At what strain along [100] under uniaxial stress does the density of Sc6AlInN8 (Pmmm) come to 4.791 g/cm³, within 0.004 g/cm³? This is answered by calculations with PBE, carried out in VASP. Calculations exist at -1.5, -0.75, 0, +0.75 and +1.5 %. Settings in between were not run.

The first setting tried is -1.5 %, and the result is 4.810 g/cm³. We know that stretching a crystal usually lowers its density. With the value so far too high, the next run is placed at 0 %. It gives 4.768 g/cm³. From a straight line through the last two points, the target lies at about -0.82 %. The run at -0.75 %, which is closest to that, gives 4.789 g/cm³. The result is within the tolerance, so the search stops here.